The target is a mean nearest-neighbour distance of 2.263 Å for TiCrCuS4 (Imma), with a tolerance of 0.001 Å. The biaxial strain in the (100) plane is varied, and each setting is calculated with PBEsol in VASP 6.6.1. Only the values -0.5, 0, +0.5 and +1 % can be sampled in the calculations.

The starting point is +0.5 %. It gives 2.273 Å. The last value was too high. It is known that stretching a crystal usually moves its atoms apart. This points to 0 % as the next setting. The run gave 2.268 Å.

From a straight line through the last two points, the target lies at about −0.50 %. The run at −0.5 % gives 2.263 Å. This result lies close enough to the target of 2.263 Å. The search stops after three runs.